At which strain along [100] under uniaxial stress does the density of W4Se7S (Cm) come to 9.46 g/cm³, to within 0.02 g/cm³? This question is addressed through PBE+D3(BJ) calculations carried out in VASP. The available settings are limited to -1.5, 0, +1.5 and +3 %, and calculations at intermediate values are not possible.

The initial run was made at 0 % and produced 9.34 g/cm³.

The value obtained so far is too low. Since stretching a crystal usually lowers its density, the next run was made at -1.5 %, which gives 9.45 g/cm³. This value agrees with the target of 9.46 g/cm³ within the tolerance, and the search ends here.